There are 10 crystals of space group P3m1 to choose from, and the one wanted has a volume per atom of 23.4 Å³, to within 0.5 Å³. Its volume per atom is found by calculations with rev-vdW-DF2 in VASP, done for one candidate after another. For every candidate, the mean atomic mass is already available, as shown below.

```
candidate	mean atomic mass (u)
Ge2Sn5C5	67
InB3As2N2	41
V4Te6SeS	90
GaInAsCl	74
Nb4Te2Se3S3	80
NbMoSnSe6	87
Zr3MoTe4Se4	100
ScAl3B2N6	19
Ge3Sn2Pb4C3	110
Ti2Te3Se	93
```

Previous results for crystals of space group P3m1 indicate that the volume per atom is mostly larger where the mean atomic mass is higher. This relation guided the search.

The first calculation is for ScAl3B2N6 and gives 9.6 Å³.

The result lies below the target, so Nb4Te2Se3S3 is tried next, as its mean atomic mass is higher (80 u). It gives 22.1 Å³.

A linear estimate points to a mean atomic mass of about 86 u. Among the remaining crystals, NbMoSnSe6 is closest (87 u). For it, 22.6 Å³ is found.

The last two results give a straight line. The target lies at a mean atomic mass of about 98 u. Of the candidates left, Zr3MoTe4Se4 is closest (100 u). It gives 26.3 Å³.

A straight line through the two latest results points to a mean atomic mass near 90 u. The remaining candidate closest to this is V4Te6SeS (90 u). The calculation yields 23.5 Å³.

Since this lies within the tolerance, this crystal is the one being searched for.